For ThAl2 (P6/mmm), the strain along [0001] under uniaxial stress is varied until the volume per atom is within 0.02 Å³ of 23.55 Å³. The runs use r2SCAN+rVV10 in VASP 6.6.1. No runs can be made at settings other than -1.2, 0, +1.2 and +2.4 %.

The search begins at 0 %, which gives 23.28 Å³. The value so far is too low. Since stretching a crystal usually gives it more volume, the next setting is +1.2 %, which gives 23.41 Å³. The last two runs define a straight line that meets the target at about +2.5 %. Running at the nearest available setting, +2.4 %, gives 23.56 Å³. This is within the tolerance, and the search ends here.